Search for the biaxial strain in the (0001) plane that gives Si5Sn (P3m1) a target strain normal to the plane

At which biaxial strain in the (0001) plane does Si5Sn (P3m1) have a strain normal to the plane of -0.49 %? A deviation of up to 0.10 % is accepted. The search uses TPSS calculations run in VASP. Runs are possible only at the following settings: -2.4, -1.2, +1.2 and +2.4 %.

A first run at -1.2 % gives 0.49 %.

The last result was too high. It follows from physics that a crystal that is stretched in a plane usually gets thinner across it. The search accordingly proceeds to +1.2 %. The run gives -0.50 %.

The tolerance is met. The search concludes with two runs in total.

By interpolation, the setting for exactly -0.49 % is about +1.18 %.